The question here is at which share of La replaced by Y the volume per atom of LaIO (P4/nmm) reaches 24.227 Å³, within 0.100 Å³. We answer it with SevenNet-l3i5+D3(BJ) calculations in SevenNet 0.13.0. The available settings are 0, 25, 50, 75 and 100 %, and no others can be run.

Our first run is at 25 %, with a result of 25.561 Å³. The value is too high, but one run does not show the direction. We try 75 % next and get 24.169 Å³. That lands within the tolerance, so we are done after two runs. If we interpolate between the runs, the value would be exactly 24.227 Å³ at about 72.9 %.